# Screening crystals that contain calcium for a target band gap

Which of 11 crystals that contain calcium has a band gap of 3.5 eV, to within 0.2 eV? I answer it with PBEsol+D3(BJ) in GPAW, one candidate after another. I relaxed the crystal structures beforehand with PBE, a different method from the one behind these values.

The mean atomic mass is known for all candidates, as listed below.

| candidate | structure | mean atomic mass (u) |
|---|---|---|
| K5SrCaP3 | I-4m2 | 41.6 |
| K5Ca2P3 | I4/mmm | 36.9 |
| Sr3CaF8 | Pm-3m | 37.9 |
| CaCO3 | Pnma | 20.0 |
| Ca3Hg3As2P | P-6 | 100.3 |
| BaCaCu2O4 | Amm2 | 46.1 |
| CaBe2Ge2 | P4/nmm | 40.7 |
| Ca3Zn6BiAs3P2 | P31m | 67.2 |
| CaO | rock salt | 28.0 |
| CaZnCd2O4 | Pm | 49.3 |
| CaZnSn2 | P4/mmm | 85.7 |

Among crystals that contain calcium, a higher mean atomic mass mostly goes with a smaller band gap, according to earlier results. That guides which candidate I try. First comes CaZnCd2O4. Its band gap is 0.6 eV. The result falls short, so a crystal with a lower mean atomic mass comes next. For CaCO3 (20.0 u) I get 4.7 eV. From the last two results, a straight line gives about 28.6 u for the mean atomic mass. I take CaO (28.0 u), the nearest candidate left, and get 3.6 eV. That is within the tolerance, so this is the crystal the search was for.